Searching films that contain germanium for a target electron affinity

The question is which of 11 films that contain germanium has an electron affinity of 3.206 eV. A tolerance of 0.100 eV is allowed. Each candidate is calculated one at a time with PW91 in SIESTA. Before these calculations, the structures had been relaxed with PBE. The table gives the band gap for each candidate. These values come from earlier calculations.

| candidate | crystal structure | film | band gap (eV) |
|---|---|---|---|
| GeSe2(010) | Fdd2 | 10.1 Å | 1.026 |
| Si3Ge4Sn2C(010) | Cm | 3.9 Å | 0.678 |
| GeSnO4(010) | Cmmm | 13.3 Å | 0.722 |
| SiGe(110) | zinc blende | 9.9 Å, H-capped | 1.193 |
| Ba6SiGeI4(010) | Fdd2 | 10.7 Å | 0.725 |
| Ge2SnTe2Se(010) | Cm | 4.2 Å | 0.776 |
| Si2GeC(11-20) | R3m | 3.6 Å | 0.842 |
| SiGe2(100) | Pmn2_1 | 8.0 Å, H-capped | 1.356 |
| Si4GeSn(010) | Imm2 | 6.1 Å, H-capped | 1.127 |
| HfGeO4(100) | Cmmm | 9.9 Å | 0.417 |
| Si5Ge(11-20) | P3m1 | 7.8 Å, H-capped | 1.263 |

For films that contain germanium, band gaps and electron affinities mostly move in opposite directions in earlier results. So a larger band gap points to a smaller electron affinity. The choice follows this rule.

1. The search begins with Si5Ge(11-20). It gives 3.507 eV.
2. The result lies above the target. So we move to a larger band gap. SiGe2(100), with 1.356 eV, gives 3.250 eV.

This crystal fits. The search is complete after two runs.